The question is which of 10 crystals that contain indium has a band gap of 1.7 eV, within 0.1 eV. I calculated the band gap with SCAN in VASP, one candidate at a time. The crystal structures were relaxed beforehand with a different method, PBEsol. For each candidate, the mean atomic mass is already available:

```
candidate,mean atomic mass (u)
Al2GaInO6 (P-6m2),33.45
AlIn2N3 (P-3m1),49.77
InCuPtPb (F-43m),145.16
InAuAs2 (P4/mmm),115.41
AlInCu2O4 (P-3m1),41.61
Sc2GaInS6 (P-6m2),46.68
ScIn3O6 (R3),48.54
In2TeS (Fmmm),97.32
In2TeS (P2_1/m),97.32
InNi3Au3Sn (Pmm2),125.06
```

What helps here is that, in earlier results for crystals that contain indium, a higher mean atomic mass has mostly come with a smaller band gap. So the mean atomic mass can guide which one to check.

The first calculation is for InCuPtPb. It gives 0.0 eV. That's below the target. Next is In2TeS (P2_1/m), whose mean atomic mass is lower at 97.32 u, and it gives 0.7 eV. Since the result is below the target, I picked a crystal with a lower mean atomic mass, ScIn3O6 with 48.54 u, and got 2.7 eV. That's too high, so next is a crystal with a higher mean atomic mass: AlIn2N3, at 49.77 u. It gives 1.6 eV. This one meets the target of 1.7 eV, so the search ends here after four runs.